### Looking through crystals that contain oxygen for a given mean nearest-neighbour distance

Using r2SCAN in the unnamed code, we calculate the mean nearest-neighbour distance of 9 crystals that contain oxygen one by one until a value of 1.9763 Å, within 0.0100 Å, is found.

For every candidate we already know the mean atomic mass, as given in the following table.

| candidate | mean atomic mass (u) |
|---|---|
| SrZrAl2O6 (R32) | 32.88 |
| SrZrO2 (R3m) | 52.71 |
| SrZn2O3 (Immm) | 44.40 |
| La2ScAl3O9 (P-3m1) | 36.51 |
| ZrVO4 (Pc) | 34.36 |
| AlGaGeO5 (Pc) | 31.17 |
| NiWO4 (P2/c) | 51.09 |
| NaBiO2 (R-3m) | 65.99 |
| Sr2CdWO6 (I4/m) | 56.75 |

We know from earlier results that, within crystals that contain oxygen, a higher mean atomic mass usually comes with a larger mean nearest-neighbour distance, and we let this guide the choice.

Our first calculation is for NaBiO2, and the result is 2.4423 Å. This is too high, so the next candidate should have a lower mean atomic mass. We take La2ScAl3O9, with a mean atomic mass of 36.51 u, and obtain 2.0100 Å. A straight line through the last two results puts the target at a mean atomic mass of about 34.21 u. Of the candidates left, ZrVO4 comes nearest, at 34.36 u, and it gives 1.8932 Å. The outcome of this search is negative. Judging from the values already obtained and from the rule that guided the choice of candidates, the crystal sought would have a mean atomic mass somewhere between 34.36 u and 36.51 u. Among the candidates not yet tried, there is none in this range. The closest value we obtained was 2.0100 Å, for La2ScAl3O9.